### The biaxial strain in the (001) plane required for a chosen band gap in TiO2 (I4_1/amd)

At which biaxial strain in the (001) plane does the band gap of TiO2 (I4_1/amd) come to 3.79 eV, to within 0.02 eV? We answer this question with B3LYP calculations in the unnamed plane-wave code. It should be mentioned that the crystal structures had been relaxed with PBEsol before these values were calculated. The admissible settings for a run are -2, -1, 0, +1 and +2 %. No other values can be treated.

The calculation at 0 %, our starting point, gives 3.91 eV. This value is too high. One run alone cannot show which way to go, so we next calculate at -2 %, with the result 4.15 eV.

A straight line through the last two runs reaches the target at about +1.0 %. The nearest available setting is +1 %, which gives 3.80 eV. This agrees with the target within the tolerance, and the search concludes.